The aim was a minimum direct gap of 3.889 eV for BeTe (zinc blende), with a tolerance of 0.010 eV, reached by varying the pressure. All runs were done in GPAW at the LDA level. The geometries used here came from an earlier relaxation with PBEsol. Runs were available for 0, 0.5, 1, 1.5 and 2 GPa, and only for these.

Starting at 0 GPa, the calculation returned 3.652 eV.

The value from the first run was too low. That run had used an extreme setting, so all remaining settings lay on one side of it, and 0.5 GPa came next, giving 3.715 eV.

A linear estimate from the last two runs put the target at about 1.88 GPa. The run was made at 2 GPa, the closest setting available, and gave 3.895 eV.

The result lay within the tolerance of the target, so no further runs were made.